## Reaching a target uniaxial stress in Ge3SnSe3S (Pmm2) by adjusting the strain along [001] under uniaxial stress

Using PBEsol in GPAW 26.7.0, we look for the strain along [001] under uniaxial stress that brings the uniaxial stress of Ge3SnSe3S (Pmm2) to -0.43 GPa, with a tolerance of 0.08 GPa. The available settings are limited to -1.5, -0.75, +0.75 and +1.5 %.

We start at +0.75 % and get 0.38 GPa.

Our current value is too high, and more stretching needs more tensile stress. The search therefore moves to -1.5 %, which gives -0.81 GPa.

A straight line through the last two runs reaches the target at about -0.78 %. The nearest setting available is -0.75 %, which gives -0.39 GPa.

That is within the tolerance, so the search ends here.